### Looking through silicon-doped crystals for the right substitution energy

Among 9 silicon-doped crystals, I'm looking for one whose substitution energy comes to 1.008 eV, within 0.200 eV. Method: r2SCAN in the unnamed plane-wave code, one candidate per run. Here is the change in volume per atom for each candidate, taken from earlier calculations.

| candidate | crystal structure | defect | change in volume (%) |
|---|---|---|---|
| FeCo2Ge | Heusler | Si-doped, cell of 32 atoms | −0.6 |
| AlGaAsN | Pmm2 | Si-doped, cell of 32 atoms | 4.4 |
| Y2CN2O2 | P6_3/mmc | Si-doped, cell of 42 atoms | 1.8 |
| YN | rock salt | Si-doped, cell of 54 atoms | 2.3 |
| GaTe | rock salt | Si-doped, cell of 54 atoms | −0.1 |
| RuO2 | P4_2/mnm | Si-doped, cell of 24 atoms | 5.1 |
| Al5In2As4P3 | R3m | Si-doped, cell of 42 atoms | 0.7 |
| AlPt3 | I4/mcm | Si-doped, cell of 32 atoms | 0.0 |
| Cu2HgGeS4 | Pmn2_1 | Si-doped, cell of 32 atoms | −0.9 |

Earlier results for silicon-doped crystals show that those with a larger change in volume per atom mostly have a higher substitution energy as well. That guides which candidate to try.

The first run is for Si-doped Cu2HgGeS4: −0.927 eV. The result is below the target, so the next candidate should have a larger change in volume per atom. Si-doped AlPt3 has 0.0 % and comes out at 0.959 eV. This result fits, so this crystal is the answer and the search ends.